## Screening films that contain germanium for a target electron affinity

This search covers 10 films that contain germanium. We seek an electron affinity of 4.763 eV within 0.080 eV. Each candidate is calculated in turn with r2SCAN in VASP.

The mean nearest-neighbour distance of the candidates, from earlier calculations, is listed below.

| candidate | crystal structure | film | mean nearest-neighbour distance (Å) |
|---|---|---|---|
| Ca2Ge(010) | Pnma | 9.6 Å | 2.946 |
| MgGeN2(11-20) | R3m | 8.0 Å | 1.853 |
| Ge2TeSe(010) | Cm | 6.1 Å | 2.538 |
| SiGeO4(001) | C2 | 19.0 Å | 1.644 |
| Mg2Ge(111) | antifluorite | 7.4 Å | 2.714 |
| GePb3C2(11-20) | P3m1 | 5.9 Å | 2.179 |
| Al4GeO8(001) | C2/m | 15.1 Å | 1.783 |
| GeSnTe2(010) | Cm | 8.6 Å | 2.827 |
| CdGeAs2(110) | I-42d | 6.3 Å | 2.454 |
| GeSn2Te2Se(11-20) | P3m1 | 4.3 Å | 2.763 |

In earlier results for films that contain germanium, a smaller electron affinity mostly comes with a larger mean nearest-neighbour distance. Candidates are chosen with this in mind.

A first calculation, for CdGeAs2(110), gives 4.673 eV.

Since this is too low, a crystal with a smaller mean nearest-neighbour distance is taken next: MgGeN2(11-20), with a mean nearest-neighbour distance of 1.853 Å, which gives 4.105 eV.

MgGeN2(11-20) breaks the rule of thumb. Its result lies further from the target. Other factors besides mean nearest-neighbour distance matter. The search continues. Since the value is too low, we try SiGeO4(001). Its mean nearest-neighbour distance of 1.644 Å is smaller. The result is 4.756 eV.

The result is close enough to 4.763 eV, so this is the crystal looked for.